This search looks for the biaxial strain in the (110) plane that gives InSb (zinc blende) a mean nearest-neighbour distance of 2.7790 Å, within 0.0020 Å. Each run is a calculation with LDA in SIESTA 5.4.2. The calculations could be run only at -1.6, -0.8, 0, +0.8 and +1.6 %.

At -0.8 %, the first calculation yields 2.7928 Å.

A known effect guides the next step: stretching a crystal usually moves its atoms apart. The value so far is too high. So the search moves to -1.6 %. That run gives 2.7803 Å.

This meets the target closely enough, and the search ends.